Screening crystals of two elements for a chosen effective hole mass

Here the question was which of 9 crystals of two elements reaches an effective hole mass of 1.421 mₑ, to within 0.050 mₑ. The candidates were done one after another with rSCAN in GPAW 26.7.0. The crystal structures themselves had been relaxed beforehand with a different method, PBEsol. Earlier calculations give the minimum direct gap for every candidate, listed here:

| candidate | structure | minimum direct gap (eV) |
|---|---|---|
| Ga2S3 | R-3c | 1.30 |
| CdSe | zinc blende | 1.03 |
| HfO2 | Pca2_1 | 5.16 |
| SiGe | P3m1 | 0.84 |
| In2S3 | R-3c | 1.32 |
| Al2S3 | R-3c | 3.17 |
| Lu2O3 | R-3c | 4.60 |
| Ga2O3 | R-3c | 3.63 |
| Al2O3 | R-3c | 7.01 |

Earlier results for crystals of two elements show that those with a larger minimum direct gap mostly have a larger effective hole mass. That gives a sensible way to choose which candidate to try. The first candidate is CdSe, and its effective hole mass comes out at 0.225 mₑ. The value is too low. Going to a larger minimum direct gap leads to HfO2 at 5.16 eV, which gives 1.964 mₑ. A linear estimate from the last two runs gives a minimum direct gap of roughly 3.87 eV. The nearest crystal still available is Ga2O3 (3.63 eV), with a result of 1.373 mₑ. This is close enough to the target of 1.421 mₑ, so the search ends here, after three runs.